This section describes how I searched for the pressure at which the lattice parameter a of CsLiAu2Cl6 (I-4m2) equals 7.087 Å within 0.010 Å, with calculations at the PBEsol level in Quantum ESPRESSO. Only 0, 1.5, 3 and 4.5 GPa can be used as settings.

At 4.5 GPa, the first calculation yields 6.927 Å. At this point the result was too low. It is known that pressure usually shortens the lattice parameters, so the next run used 3 GPa and gave 6.988 Å.

Drawing a straight line through the two most recent results puts the target at roughly 0.6 GPa. The nearest setting I can use is 0 GPa. It gives 7.211 Å. A linear estimate from the last two points gives about 1.7 GPa, so I chose the nearest available setting, 1.5 GPa. This yields 7.081 Å. The value is within the tolerance, so the search was complete after four runs.